### Matching the volume per atom of Al3As2P (Imm2) to a target through the strain along [100] under uniaxial stress

Question: which strain along [100] under uniaxial stress gives Al3As2P (Imm2) a volume per atom of 23.136 Å³, to within 0.020 Å³? Runs with GPAW at the revPBE level settle it. We can run at -1, 0, +1 and +2 % and at no other setting.

At 0 %, the starting value is 23.009 Å³.

The current value is too low. Stretching a crystal usually gives it more volume, so +2 % is the next choice, and it gives 23.243 Å³.

A linear estimate from the last two runs puts the target at about +1.1 %, so we run the closest setting, +1 %, and get 23.127 Å³.

The result is within tolerance, which ends the search after three runs.